We have 13 crystals that contain chlorine and want one with a band gap of 5.76 eV, give or take 0.20 eV. The band gap is obtained from LDA calculations in the unnamed code, for one candidate after another.

The table below gives the known mean atomic mass of each candidate.

| candidate | mean atomic mass (u) |
|---|---|
| MgCl2 (R-3m) | 32 |
| CaCl2 (P4_2/mnm) | 37 |
| KCl (rock salt) | 37 |
| K2PtCl6 (Fm-3m) | 54 |
| PdCl2 (Pnnm) | 59 |
| LiCl (rock salt) | 21 |
| CsCl (CsCl type) | 84 |
| SrCl2 (fluorite) | 53 |
| AlOCl (Pmmn) | 26 |
| ZnCl2 (I-42d) | 45 |
| MnCl2 (R-3m) | 42 |
| HfCl4 (P2/c) | 64 |
| RbCl (P4/mmm) | 60 |

We choose with a rule drawn from earlier results for crystals that contain chlorine: a higher mean atomic mass mostly means a smaller band gap.

The search begins with LiCl, which gives 6.49 eV.

The result lies above the target. We therefore move to AlOCl, with a higher mean atomic mass of 26 u, and obtain 5.77 eV.

This is the crystal we were looking for, and the search ends here.